# Matching a set longitudinal speed of sound within crystals of space group I4/mmm

For 13 crystals of space group I4/mmm, the question is which one has a longitudinal speed of sound of 9.7 km/s, give or take 0.3 km/s. The longitudinal speed of sound of each candidate is calculated in turn with SevenNet-l3i5 in SevenNet 0.13.0.

Listed below is the volume per atom of the candidates, as found in earlier calculations.

\begin{tabular}{lr}
\hline
candidate & volume per atom (Å³) \\
\hline
K2Na2I2O & 32.4 \\
BaVBi2 & 33.2 \\
Sc4AlN5 & 11.0 \\
Ag3W & 17.4 \\
Sn & 28.1 \\
ZrW2Si2 & 17.3 \\
Sc2AlN3 & 10.7 \\
TaNb2C3 & 11.4 \\
Fe2CoNi & 10.9 \\
Sc2GaN3 & 11.1 \\
CoIrRu2 & 13.4 \\
Al2Cl5F & 23.2 \\
Sc2InN3 & 12.0 \\
\hline
\end{tabular}

Earlier results for crystals of space group I4/mmm show that those with a larger volume per atom mostly have a lower longitudinal speed of sound. This guides the choice of candidates.

1. For ZrW2Si2, the first candidate, the result is 4.9 km/s.
2. That is too low, so a crystal with a smaller volume per atom comes next: Sc2AlN3, with 10.7 Å³. It gives 9.8 km/s.

This is the crystal that was looked for, so the search ends here.